The task is to find which of 12 crystals of space group P-6m2 has an elastic constant C13 of 15 GPa, within 1 GPa. We calculate the elastic constant C13 for one candidate at a time with r2SCAN+rVV10 in VASP 6.6.1. We start from the formation energy of each candidate, which earlier calculations provide. The table shows the values.

```
candidate	formation energy (eV/atom)
W3MoO8	-2.0865
B2PN	0.0674
W3MoSe8	-0.6428
W3MoTe8	-0.1357
WMoTe2S2	-0.4831
SiPbC2	1.5274
BP	-0.0800
WMoTe4	-0.1880
W3MoS8	-0.9976
SiSnC2	1.0445
WMoO4	-2.0915
GeSiC2	0.5216
```

Among crystals of space group P-6m2, a higher formation energy mostly goes with a lower elastic constant C13, according to earlier results. That helps us decide which candidate to try. First we calculate WMoTe2S2 and get 12 GPa. The value is below the target, so we go to a lower formation energy. W3MoS8, with -0.9976 eV/atom, gives 10 GPa. The result for W3MoS8 breaks the rule of thumb, a reminder that the formation energy is not the only factor. The search continues. Since the result is too low, the next candidate should have a lower formation energy. We take W3MoO8 (-2.0865 eV/atom) and get 15 GPa. Its value is close enough to 15 GPa, which makes it the crystal we wanted. The search took three runs.